## Finding the biaxial strain in the (0001) plane that gives Ga2In3Sb4As (R3m) a target density

At what biaxial strain in the (0001) plane does Ga2In3Sb4As (R3m) reach a density of 5.562 g/cm³, to within 0.006 g/cm³? To find out, we run WC calculations in SIESTA at several settings. Only the following settings are available for runs: -0.5, 0, +0.5 and +1 %.

We start at 0 % and get 5.527 g/cm³. The current result is too low. It is known that stretching a crystal usually lowers its density, so the search continues with -0.5 %. This gives 5.566 g/cm³.

Since the value is within the tolerance, the workflow stops at this point. For exactly 5.562 g/cm³, interpolation between the runs gives a setting of roughly -0.449 %.